**Finding the biaxial strain in the (001) plane that gives HfTiO4 (C2) a chosen density**

The goal here is to find the biaxial strain in the (001) plane at which HfTiO4 (C2) has a density of 6.449 g/cm³, within 0.009 g/cm³. We answer this with PBEsol, using Quantum ESPRESSO. Calculations are available at -2, -1, 0, +1 and +2 % and at no other settings.

As a starting point, we take 0 %. The result is 6.399 g/cm³. To correct a value that is too low, we use the fact that stretching a crystal usually lowers its density. This leads to −1 %, and the run gives 6.443 g/cm³. This meets the tolerance, and the search finishes.